We want to find the pressure at which Sr2ZrHfO6 (P4/mmm) has a band gap of 3.42 eV, to within 0.01 eV. The calculations are done with PBEsol in VASP. No settings other than 0, 4, 8 and 16 GPa can be used for a run.

The starting point is 4 GPa, with a result of 3.46 eV.

Too high. To learn the direction, we make a second run at 0 GPa, which yields 3.42 eV.

This lies within the tolerance around the target of 3.42 eV, so the search ends after two runs.